The strain normal to the plane of HfIn2GeO7 (Cm) should come to 3.1 %, within 0.3 %. The biaxial strain in the (001) plane that achieves this is sought with PBEsol in VASP. The available settings are -3, -1.5, +1.5 and +3 %, and nothing in between can be run.

A first calculation at −1.5 % returns 1.6 %.

Current value: too low. It is known that a crystal that is stretched in a plane usually gets thinner across it. Accordingly, −3 % comes next and gives 3.3 %. Close enough to 3.1 %. The search stops after two runs.